Here we look for the strain along [1-100] under uniaxial stress at which the transverse strain of VSnS4 (P-3m1) equals -0.6 %, within 0.1 %, based on LDA calculations in CP2K. Runs are available only at the following settings: -2, -1, +1 and +2 %.

A first run at +1 % yields -0.3 %.

So far the result is too high. It is known that a crystal that is stretched in one direction usually shrinks across it, which points the search toward +2 %. That run gives -0.6 %. This result is close enough to the target of -0.6 %, and the search stops after two runs.